The question addressed here was at which biaxial strain in the (0001) plane the minimum direct gap of NaNbO3 (R-3) would equal 6.878 eV to within 0.020 eV. It was answered with GLLB-SC calculations in GPAW. Structural relaxation had been carried out beforehand with r2SCAN, and those structures were used without change. The grid of settings comprised -2, -1, 0, +1 and +2 % only.

A first calculation was made at 0 % and gave 6.762 eV. As the first result lay below the target and its dependence on the setting was not yet known, the next run was made at +2 %. This gave 6.573 eV.

From the last two points, a linear estimate put the target at roughly −1.2 %. The closest setting, −1 %, was used next and gave 6.828 eV. A straight line through the last two runs reached the target at about −1.6 %. The nearest available setting was −2 %, which gave 6.878 eV. This lay close enough to the target of 6.878 eV, and the search stopped after four runs.